## A screen of crystals of space group Pmm2 by density

Calculations with r2SCAN+rVV10, run in VASP, are made one candidate at a time to find which of 11 crystals of space group Pmm2 reaches a density of 7.445 g/cm³, within 0.100 g/cm³.

The candidates and their known values of the mean atomic mass are given below.

| candidate | mean atomic mass (u) |
|---|---|
| La2WMoN6 | 64.17 |
| TiSiC2 | 24.99 |
| NbPb2BiO6 | 81.23 |
| Ta2WMoP4 | 95.70 |
| Zr2HfTiSi4 | 65.14 |
| In4SbAsP2 | 89.74 |
| Ti3MoSi3Ge | 49.55 |
| FeCoPCl | 45.30 |
| FeCoPI | 68.16 |
| SiPbC2 | 64.83 |
| TaSn2BiO6 | 72.33 |

Among crystals of space group Pmm2, a higher mean atomic mass mostly goes with a higher density, according to earlier results. The search uses this to choose the next candidate.

The search begins with SiPbC2. Its density is 6.867 g/cm³. Since the value is too low, we turn to TaSn2BiO6, with a higher mean atomic mass of 72.33 u. The result is 7.470 g/cm³. The result is close enough to 7.445 g/cm³, so this crystal is the one the search was looking for.